Which of 11 crystals that contain mercury has a minimum direct gap of 0.746 eV, within 0.040 eV? The minimum direct gap is calculated with mBJ in VASP, one candidate at a time. These calculations start from structures that had already been relaxed with PBE. The following table gives the known mean atomic mass of each candidate.

| candidate | structure | mean atomic mass (u) |
|---|---|---|
| CdHgTeSe | R3m | 129.9 |
| Cd2HgSeS2 | P3m1 | 94.8 |
| ZnCdHgTe3 | P3m1 | 126.9 |
| HgZnTe2 | P3m1 | 130.3 |
| Zn2HgO3 | Cm | 63.2 |
| CdHg4Te4S | Imm2 | 145.7 |
| LiCuHgI4 | P222 | 111.2 |
| Hg3SeS2 | P3m1 | 124.1 |
| Cd3HgTe2Se2 | P3m1 | 118.9 |
| Zn2Hg2TeSe3 | Fmm2 | 112.1 |
| HgPbSe2 | P3m1 | 141.4 |

Among crystals that contain mercury, a higher mean atomic mass mostly goes with a smaller minimum direct gap, according to earlier results. This helps us choose the next candidate.

A calculation for Cd2HgSeS2 comes first and yields 1.332 eV.

The result is above the target. The next candidate should have a higher mean atomic mass, so we take HgZnTe2 (130.3 u) and obtain 0.770 eV.

Since this crystal meets the target, the search is finished after two runs.